Target for this series: a density of 6.82 g/cm³ for Sr3Hf2O7 (I4/mmm), within 0.01 g/cm³, by adjusting the strain along [110] under uniaxial stress. Calculations are done with SevenNet-l3i5 in SevenNet. No settings other than -2, -1, 0, +1 and +2 % could be computed in this series.

The initial run at -1 % returned 6.79 g/cm³.

Since the value so far is too low and stretching a crystal usually lowers its density, the search continued with -2 %. This run gave 6.82 g/cm³. This result falls within the accepted tolerance around the target of 6.82 g/cm³. No further setting was tested.